One of 10 crystals of space group P4/mmm is to be identified whose mean nearest-neighbour distance comes to 2.602 Å, within 0.030 Å. The candidates are calculated in turn with r2SCAN in the unnamed code. The following table lists the candidates together with the mean atomic mass of each, already known.

```
candidate	mean atomic mass (u)
AgIr2W	169
TiAl2Ni	40
Al5CuRuW	60
ReMoO6	47
TiAl2Rh	51
ZrHfCN	74
Cs2AuPBr6	97
Hf2CuPt	154
CaSn2PbO6	58
NiAg	83
```

Within crystals of space group P4/mmm, those with a higher mean atomic mass have in earlier results mostly shown a larger mean nearest-neighbour distance. The next candidate is chosen with this in mind. The search begins with ReMoO6. Its mean nearest-neighbour distance is 1.869 Å. Too low a result calls for a higher mean atomic mass. The candidate AgIr2W, at 169 u, gives 2.712 Å. A straight line through the last two results places the target at a mean atomic mass of about 153 u. Of the remaining candidates, Hf2CuPt comes nearest (154 u), and it gives 2.818 Å. Against the expected tendency, Hf2CuPt lies further from the target than the previous candidate. The mean atomic mass is thus not the only factor, and the search goes on. Since the value is too high, the search moves to a lower mean atomic mass and takes Cs2AuPBr6 (97 u), which yields 2.840 Å. The result for Cs2AuPBr6 moved away from the target, contrary to the rule of thumb, so the mean atomic mass alone does not determine the outcome. The search continues. Since the value is too high, the search moves to a lower mean atomic mass and takes Al5CuRuW (60 u), which yields 2.618 Å. With this result the search among the crystals is complete, after five runs.